Target: an in-plane stress of −1.68 GPa for NbWMo2Se8 (Pmm2), to within 0.30 GPa. Variable: biaxial strain in the (010) plane. Calculations: PBE+D3(BJ), VASP. Calculations are available only at -1.6, -0.8, +0.8 and +1.6 %.

The search begins at −1.6 % with a result of −3.71 GPa.

It is known that more stretching needs more tensile stress. As the value so far is too low, the search continued with +0.8 %. The result was 1.70 GPa.

A straight line through the last two results puts the target near −0.70 %. At −0.8 %, the nearest setting available, the value is −1.80 GPa.

The deviation from the target −1.68 GPa is within the tolerance, so the search stops here.

The following table lists all runs, ordered by time of execution.

```
strain (%)  in-plane stress (GPa)
−1.6                        −3.71
0.8                          1.70
−0.8                        −1.80
```